The target is a Debye temperature of 244.33 K, with a tolerance of 20.00 K, and the candidates are 11 crystals of three elements. Their Debye temperature is calculated individually with LDA in SIESTA. The table below gives the known mean atomic mass of every candidate.

```
candidate              mean atomic mass (u)
GaInAs2 (R3m)                            84
Ta2VN3 (R32)                             76
LiAlGe (half-Heusler)                    36
BaPbO3 (Imma)                            79
AlInO3 (R3m)                             38
InAlSb2 (P-4m2)                          96
Sc2InN3 (P-3m1)                          41
Al2NiRu (P4/mmm)                         53
AlGaAu (half-Heusler)                    98
LiIn2Rh (Heusler)                        85
Pt2NCl (P-4m2)                          110
```

The selection relies on a trend found earlier for crystals of three elements: a higher mean atomic mass mostly accompanies a lower Debye temperature. For Pt2NCl, the first candidate, the calculation gives 160.78 K. The result falls short of the target. The next candidate is therefore AlGaAu, whose mean atomic mass is lower at 98 u. Its result is 226.95 K. This crystal is therefore the one sought, and the search ends.